The question addressed here is what biaxial strain in the (0001) plane gives Cd5Se2S3 (R3m) a mean nearest-neighbour distance of 2.550 Å, within 0.001 Å. It is answered by a sequence of Stillinger-Weber calculations in LAMMPS 22 Jul 2025. Calculations are available only at the following settings: 0, +1, +2 and +3 %.

At 0 %, the initial calculation yields 2.543 Å. So far the result is too low. It is known that stretching a crystal usually moves its atoms apart. The search therefore moves to +1 %, which yields 2.550 Å. The result is within the tolerance, so no further run is needed. In total, two runs were made.